This brief seeks the share of Ga replaced by Al that brings the lattice parameter c of Ga3InSb2AsP (Cm) to 7.265 Å within 0.001 Å, using PBEsol in VASP. The available settings are limited to 0, 33.3, 66.7 and 100 %.

At 100 %, the first result is 7.287 Å. The first run used a setting at one end of the available range, and its value was too high. Only settings on one side therefore remain, and the next is 66.7 %, which gives 7.276 Å. A linear estimate from the last two runs puts the target near 33 %. The closest setting available, 33.3 %, gives 7.271 Å. Not yet far enough, so the search continues to 0 %, which gives 7.265 Å. That is close enough to 7.265 Å, and the search finishes here.

For reference, the runs are tabulated here in the sequence in which they were made.

| share replaced (%) | c (Å) |
|---|---|
| 100 | 7.287 |
| 66.7 | 7.276 |
| 33.3 | 7.271 |
| 0 | 7.265 |